**The density of HfO2 (P4_2/nmc) and the pressure needed to hit the target**

To see where the density of HfO2 (P4_2/nmc) comes to 11.113 g/cm³ within 0.050 g/cm³, I varied the pressure and calculated each case with MACE-MPA-0+D3(BJ) in MACE 0.3.16. Of all the settings, only 0, 5, 10, 15 and 20 GPa are open to me for runs.

My first run, at 0 GPa, gave 10.569 g/cm³.

The last result was too low, and since pressure raises the density, 10 GPa was the sensible next setting. That run gave 11.101 g/cm³.

That falls within the tolerance, so I did not need further runs. It took two runs in all.